### A search over biaxial strain in the (0001) plane for the wanted strain normal to the plane of Mo4Te4Se3S (P3m1)

The goal is a strain normal to the plane of -0.7 % for Mo4Te4Se3S (P3m1), within 0.1 %. We look for the biaxial strain in the (0001) plane that gives it. The runs use PBE+D3(BJ) in GPAW. Nothing between the listed points is computed. The available settings are -1.6, -0.8, +0.8 and +1.6 %.

We start at -1.6 %. The result is 0.7 %. Right now we are too high. From physics, a crystal that is stretched in a plane usually gets thinner across it. So the next run should use +0.8 %. That run gives -0.3 %. Draw a straight line through the last two runs. It hits the target at about +1.76 %. The nearest setting we can use is +1.6 %, and it gives -0.7 %. This is close enough to -0.7 %. We are done, after three runs.